**The Debye temperature of crystals of the CsCl type: a screening study**

We search 10 crystals of the CsCl type for a crystal whose Debye temperature is 357.27 K to within 9.00 K. Each candidate is calculated separately with PET-OMat-S, using UPET.

The mean nearest-neighbour distance of each candidate is known from earlier calculations and is listed in the table below.

```
candidate  mean nearest-neighbour distance (Å)
TaW                                     2.8100
CaAg                                    3.2222
GaCo                                    2.4965
LaMg                                    3.4374
ZnRh                                    2.6177
SrHg                                    3.4750
LaZn                                    3.2557
YZn                                     3.0995
LiMg                                    2.9642
RuSi                                    2.5426
```

The choice is guided by earlier results for crystals of the CsCl type, in which a larger mean nearest-neighbour distance mostly goes with a lower Debye temperature.

Starting with YZn, we obtain 281.66 K. This is too low, so we move to a crystal with a smaller mean nearest-neighbour distance: TaW, with 2.8100 Å. It gives 251.32 K. Contrary to the rule of thumb, TaW takes us away from the target. More than the mean nearest-neighbour distance is at play, so the search continues. Since the result is below the target, the next candidate should have a smaller mean nearest-neighbour distance. We choose GaCo (2.4965 Å), which gives 374.26 K. From a straight line through the two most recent results, the target corresponds to a mean nearest-neighbour distance of about 2.5398 Å. The closest remaining crystal is RuSi (2.5426 Å), with a result of 531.75 K. This goes against the rule: RuSi is further from the target, not closer. The mean nearest-neighbour distance evidently does not decide everything, and the search goes on. Because the last result is too high, the next choice is ZnRh, a crystal with a larger mean nearest-neighbour distance (2.6177 Å). It gives 361.86 K. This matches the target of 357.27 K within the tolerance, so this crystal is the one we were looking for, found after five runs.